I looked for the thickness of a film with (11-20) faces that brings the electron affinity of CdGeN2 (P3m1) to 4.824 eV, within 0.005 eV, using PBEsol in SIESTA and trying one setting after another. Runs are possible only at 4.9, 6.6, 8.2 and 9.8 Å, so that is the set of settings to choose from.

To begin with I tried 4.9 Å, which gave 4.980 eV. Since the starting run sat at the extreme end of the range and its result was already too high, the search could only move the other way. I tried 8.2 Å next and got 4.821 eV. Since this lies within the tolerance, the search was complete after two runs.